Goal: find the share of Li replaced by Na at which the mean nearest-neighbour distance of Li3Sb (Fm-3m) is 2.84 Å, give or take 0.02 Å. The calculations are done with r2SCAN in VASP 6.6.1. The available settings are 0, 33.3, 66.7, 83.3 and 100 %, and no others can be run.

Our first run is at 33.3 %, with a result of 2.94 Å.

That is too high, and from one run we cannot tell which way to go, so the second run is at 83.3 %. It gives 3.19 Å.

Drawing a straight line through the last two results puts the target near 13 %. We run the closest setting, 0 %, and get 2.83 Å.

This falls inside the tolerance, so the search is finished.

All runs mentioned so far are listed below in the order they were carried out.

```
share replaced (%)	mean nearest-neighbour distance (Å)
33.3	2.94
83.3	3.19
0	2.83
```